**Which of the crystals of space group P-6m2 that contain molybdenum has the required density of states near the Fermi level**

Using GPAW 26.7.0 at the PBEsol level, we looked for a crystal among 11 crystals of space group P-6m2 that contain molybdenum whose density of states near the Fermi level is 1.25 states/eV per atom, within 0.03 states/eV per atom, one calculation at a time. From earlier calculations, the candidates have the following mean nearest-neighbour distances:

\begin{tabular}{lr}
\hline
candidate & mean nearest-neighbour distance (Å) \\
\hline
ZrMoC2 & 2.20 \\
NbRu6Mo & 2.68 \\
RuMo3N4 & 2.10 \\
TaMo2CN2 & 2.18 \\
TiAlMoC & 2.27 \\
RuMoGe & 2.55 \\
Ru6WMo & 2.67 \\
TiMo3N4 & 2.13 \\
NiMo5 & 2.66 \\
W3Mo2N5 & 2.16 \\
Cu3Mo & 2.55 \\
\hline
\end{tabular}

Going by earlier results for crystals of space group P-6m2 that contain molybdenum, candidates with a larger mean nearest-neighbour distance should mostly have a higher density of states near the Fermi level, so the choice is made on that basis.

The search starts with RuMoGe, giving 0.37 states/eV per atom.

The value is too low, so the next candidate, NbRu6Mo, has a larger mean nearest-neighbour distance (2.68 Å). It yields 1.24 states/eV per atom.

That identifies the crystal sought, and no further candidates are needed.